Searching films with (11-20) faces for a chosen surface energy

Which of 13 films with (11-20) faces had a surface energy of 1.01 J/m², within 0.09 J/m²? The surface energy was calculated for one candidate at a time with PBE in the unnamed plane-wave code. The table below shows the mean nearest-neighbour distance for every candidate, taken from earlier calculations.

```
candidate	crystal structure	film	mean nearest-neighbour distance (Å)
BP(11-20)	R-3m	8.1 Å	1.818
Mg3HgSeS3(11-20)	P3m1	6.2 Å	2.438
NbN(11-20)	WC type	10.4 Å	2.171
Ti3NbAl2C2(11-20)	P3m1	7.7 Å	2.238
MgZnCdO3(11-20)	P3m1	4.7 Å	1.941
MgZn3Se2S2(11-20)	P3m1	4.0 Å	2.333
TiMnSbAs(11-20)	P3m1	5.6 Å	2.539
Ba2N(11-20)	R-3m	6.0 Å	2.486
MnZn4Se5(11-20)	R3m	8.2 Å	2.437
RbScO2(11-20)	P6_3/mmc	6.6 Å	2.195
InGaZnO4(11-20)	R3m	8.4 Å	1.967
MgZn2O3(11-20)	P3m1	8.2 Å	1.938
GaHg2PtPb2(11-20)	R-3m	4.7 Å	2.757
```

Earlier results for films with (11-20) faces showed that those with a larger mean nearest-neighbour distance mostly had a lower surface energy, and this guided the choice.

The search began with MnZn4Se5(11-20), which gave 0.31 J/m². With the result too low, the next pick was RbScO2(11-20), whose mean nearest-neighbour distance was smaller at 2.195 Å. It gave 0.51 J/m². Since the value was below the target, InGaZnO4(11-20) was tried next, with a smaller mean nearest-neighbour distance of 1.967 Å. The result was 0.96 J/m². That was close enough to 1.01 J/m², so this crystal was the one the search had been looking for. It took three runs.